At which share of In replaced by Al does the lattice parameter c of In5Sb2P3 (Cm) equal 10.375 Å, within 0.040 Å? r2SCAN calculations in VASP are used to answer this. Runs are available at 0, 40, 60, 80 and 100 % and at no intermediate or further settings.

Starting at 0 %, the calculated value is 10.686 Å.

The first run used a setting at one end of the available range, and the result was too high. Only settings on one side are therefore left, and 60 % was run next. It gave 10.230 Å.

A linear estimate from the last two results gives about 41 %. The closest setting that can be used is 40 %, and it gives 10.383 Å.

Since this is close enough to 10.375 Å, the search is complete.